Among 11 films that contain carbon, a crystal with a work function of 4.298 eV, within 0.040 eV, was sought by calculating the work function of one candidate after another with PBE in VASP 6.6.1. The candidates and their mean nearest-neighbour distance, as known from earlier calculations, are set out below.

\begin{tabular}{lrrr}
\hline
candidate & crystal structure & film & mean nearest-neighbour distance (Å) \\
\hline
LuNi2B2C(100) & I4/mmm & 8.7 Å & 1.83 \\
HfMoC(11-20) & P3m1 & 4.7 Å & 2.09 \\
V2CN(110) & P4/mmm & 10.3 Å & 2.01 \\
Ti2CN(110) & P4/mmm & 10.7 Å & 2.08 \\
ZrHfCN(11-20) & P3m1 & 9.6 Å & 2.20 \\
Si3GeC2(100) & I-4m2 & 6.6 Å & 1.94 \\
HfTiC2(11-20) & R-3m & 8.0 Å & 2.15 \\
TaSiC2(11-20) & P6\_3mc & 4.8 Å & 1.88 \\
Hf4CN3(010) & C2/m & 6.5 Å & 2.15 \\
Zr3CN2(001) & I4/mmm & 7.0 Å & 2.26 \\
Zr2CN(010) & C2/m & 6.6 Å & 2.17 \\
\hline
\end{tabular}

Earlier results for films that contain carbon show that those with a larger mean nearest-neighbour distance mostly have a smaller work function, and this trend guided the choice.

For Ti2CN(110), the first crystal calculated, the work function is 3.476 eV.

Since the value falls short of the target, the next candidate is TaSiC2(11-20), whose mean nearest-neighbour distance is smaller at 1.88 Å. Its result is 4.168 eV.

Drawing a straight line through the last two points suggests a mean nearest-neighbour distance of roughly 1.84 Å, and LuNi2B2C(100), at 1.83 Å, is the closest candidate left. Its value is 4.274 eV.

This crystal is therefore the one that was sought, and the search ended there.